Setting the volume per atom of Cu3Au4PdSn4 (C2/m) through the strain along [001] under uniaxial stress

At what strain along [001] under uniaxial stress does the volume per atom of Cu3Au4PdSn4 (C2/m) reach 18.234 Å³, to within 0.010 Å³? This is answered with a series of r2SCAN calculations in the unnamed code. No intermediate settings are available, as runs are limited to -3.6, -2.4, -1.2 and 0 %.

We start at -3.6 %, which gives 18.056 Å³. At this point the result is too low. It is known that stretching a crystal usually gives it more volume, so the search moves to -2.4 %, obtaining 18.141 Å³.

A linear estimate from the last two results puts the target at roughly -1.1 %, so the next run is at -1.2 %. It gives 18.231 Å³. With this value inside the tolerance, the workflow finishes.

Each run discussed in this section appears in the table below, listed in the order in which it was made.

| strain (%) | volume per atom (Å³) |
|---|---|
| -3.6 | 18.056 |
| -2.4 | 18.141 |
| -1.2 | 18.231 |